# Search over biaxial strain in the (10-10) plane for a target density of BaAu2 (P6/mmm)

For BaAu2 (P6/mmm), the question was at which biaxial strain in the (10-10) plane its density would equal 10.89 g/cm³, within 0.01 g/cm³. It was answered with PBEsol calculations run in VASP 6.6.1. No runs were possible at settings other than -1, -0.5, 0, +0.5 and +1 %.

The first run, at 0 %, gave 10.84 g/cm³. The value so far was too low. Since stretching a crystal usually lowers its density, the next run used -1 %, which gave 10.94 g/cm³. From the last two runs, a linear estimate placed the target near -0.50 %. The closest setting that could be used was -0.5 %, where the value was 10.89 g/cm³. This met the target within the tolerance. In all, three runs were made.